Target: minimum direct gap of GeSn3O8 (I-42m) equal to 0.77 eV, within 0.03 eV. The biaxial strain in the (001) plane needed is found from PBE calculations in VASP. Prior to these calculations, all structures had been relaxed with PBEsol. The available settings are limited to -2.4, -1.2, 0, +1.2 and +2.4 %.

The first run is made at 0 %. Result: 1.10 eV.
Too high, but one run does not show which way to go. At -1.2 %, 1.24 eV is obtained.
The last two runs, joined by a straight line, put the target near +2.8 %. At +2.4 %, the nearest available setting, 0.76 eV is obtained.
The value is within the tolerance, and the search was stopped here, after three runs.